Calculations with PBEsol in GPAW are used to find a suitable share of Si replaced by Ge for Si (I4/mmm). The target is a density of 3.29 g/cm³. The tolerance is 0.10 g/cm³. Calculations are restricted to the settings 0, 37.5, 62.5, 87.5 and 100 %.

The first run is at 62.5 %. It gives 4.02 g/cm³. This value is too high. A single run does not show which direction lowers it. A second run is therefore made at 0 %. It gives 2.19 g/cm³. The last two results define a straight line. This line meets the target at about 38 %. The next run uses the nearest setting, 37.5 %, and gives 3.33 g/cm³. The result matches the target of 3.29 g/cm³ within the tolerance. No further runs are needed.

The table that follows gives all runs in the sequence in which they were carried out.

```json
[
  {"share replaced (%)": 62.5, "density (g/cm³)": 4.02},
  {"share replaced (%)": 0, "density (g/cm³)": 2.19},
  {"share replaced (%)": 37.5, "density (g/cm³)": 3.33}
]
```